The aim is to find, among 11 crystals of space group P2_1/c, one with a volume per atom of 16.40 Å³, to within 0.50 Å³. Candidates are calculated one after another with PET-OMat-S, using UPET 0.3.1. The table below gives the known mean atomic mass of each candidate.

| candidate | mean atomic mass (u) |
|---|---|
| MnRhS4 | 48 |
| HfVO4 | 49 |
| NbMoO4 | 42 |
| PdIrGe2 | 111 |
| MgSiO3 | 20 |
| Al9Ir2 | 57 |
| ZrHfS4 | 66 |
| GeSnO4 | 43 |
| TaNbO4 | 56 |
| NiIrGe2 | 99 |
| KSb | 80 |

Earlier results for crystals of space group P2_1/c show that those with a higher mean atomic mass mostly have a larger volume per atom. This guides the choice of the next candidate.

For TaNbO4, the first candidate, the result is 12.16 Å³. Too low, so a higher mean atomic mass is wanted next. KSb, with 80 u, gives 39.99 Å³. A straight line through the last two results puts the target at a mean atomic mass of about 60 u. Of the crystals left, Al9Ir2 comes nearest, at 57 u, and gives 16.47 Å³. The result is within the tolerance. This is the crystal we were searching for.